This search covers 9 crystals of space group P6/mmm. It seeks a linear thermal expansion coefficient at 300 K of 9.3 ×10⁻⁶/K (tolerance 0.2 ×10⁻⁶/K) and calculates it with PET-OMAD-S in UPET for one candidate at a time.

The Debye temperature of each candidate, known from earlier calculations:

```
candidate  elastic Debye temperature (K)
SrPd5                                304
YZn5                                 347
YCo3B2                               576
LuCo3B2                              519
LaRu3B2                              404
VB2                                 1111
BaPd5                                272
Hf3TiB8                              721
CaPd5                                330
```

Earlier results for crystals of space group P6/mmm show that those with a higher Debye temperature mostly have a smaller linear thermal expansion coefficient at 300 K. This guides the choice here.

1. YZn5 is run first and yields 18.3 ×10⁻⁶/K.
2. The result exceeds the target, so the search moves to a higher Debye temperature: VB2 (1111 K) yields 5.2 ×10⁻⁶/K.
3. To bring the value up, Hf3TiB8 follows, whose Debye temperature of 721 K is lower. Result: 6.0 ×10⁻⁶/K.
4. The result falls short, so the search moves to a lower Debye temperature: LaRu3B2 (404 K) yields 9.4 ×10⁻⁶/K.

That matches the target of 9.3 ×10⁻⁶/K, so this is the crystal sought. The search ends after four runs.